### Screening crystals of space group Cm for a set value of minimum direct gap

Which of 13 crystals of space group Cm has a minimum direct gap of 0.4 eV, within 0.1 eV? We calculate the minimum direct gap for one candidate at a time, with WC in FLEUR MaX-R8.1. Before these calculations, all structures had been relaxed with PBEsol. Known mean atomic masses of the candidates:

| candidate | mean atomic mass (u) |
|---|---|
| SiGe | 50.4 |
| InAlN2 | 42.5 |
| YSc3GaN5 | 36.4 |
| YSc3AlN5 | 32.1 |
| GaAlP2 | 39.7 |
| AlGaIn2S5O | 50.3 |
| Sc2AlInN4 | 36.0 |
| Al2Ga2SbAsP2 | 56.5 |
| AlIn5N6 | 57.1 |
| MgZn5O6 | 37.3 |
| YSc2AlN4 | 32.7 |
| B4PN3 | 14.5 |
| Lu2AlGaS5O | 62.3 |

Earlier results show that for crystals of space group Cm the mean atomic mass and the minimum direct gap mostly move in opposite directions: a higher mean atomic mass, a smaller minimum direct gap. The choice follows this rule.

Run 1, AlIn5N6: 0.1 eV. Too low. We move to a lower mean atomic mass and take AlGaIn2S5O (50.3 u), which gives 0.7 eV. A straight line through the last two results puts the target at a mean atomic mass of about 53.7 u. Of the remaining candidates, Al2Ga2SbAsP2 comes nearest (56.5 u) and gives 0.5 eV. With the target, 0.4 eV, met, this is the crystal sought. The search ends after three runs.